Here the question is which of 8 crystals of space group Cmmm gives a minimum direct gap of 2.97 eV. A deviation of 0.10 eV is allowed. The minimum direct gap is calculated candidate by candidate, using TM in VASP. The table below shows the mean nearest-neighbour distance for each candidate. These values come from earlier calculations.

| candidate | mean nearest-neighbour distance (Å) |
|---|---|
| YSc2InN4 | 2.31 |
| Si3SnO8 | 1.81 |
| TiSi3O8 | 1.80 |
| Si3GeO8 | 1.78 |
| Pb4TeSe3 | 3.08 |
| KTaO3 | 2.14 |
| Sc2AlInN4 | 2.17 |
| ZrSi3O8 | 1.82 |

The choice is guided by earlier results. In crystals of space group Cmmm, the mean nearest-neighbour distance and the minimum direct gap mostly move in opposite directions. A larger mean nearest-neighbour distance points to a smaller minimum direct gap.

Start with Pb4TeSe3. The calculation gives 0.26 eV. The value is too low. The next crystal, Sc2AlInN4, has a smaller mean nearest-neighbour distance: 2.17 Å. It gives 1.00 eV. The result is below the target. A crystal with a smaller mean nearest-neighbour distance is needed. Si3GeO8 has a mean nearest-neighbour distance of 1.78 Å, and it gives 4.12 eV. A straight line through the last two results puts the target at a mean nearest-neighbour distance of about 1.92 Å. Among the crystals left, ZrSi3O8 comes nearest, at 1.82 Å. It gives 2.94 eV. The value lies within the tolerance. The crystal we wanted has been found.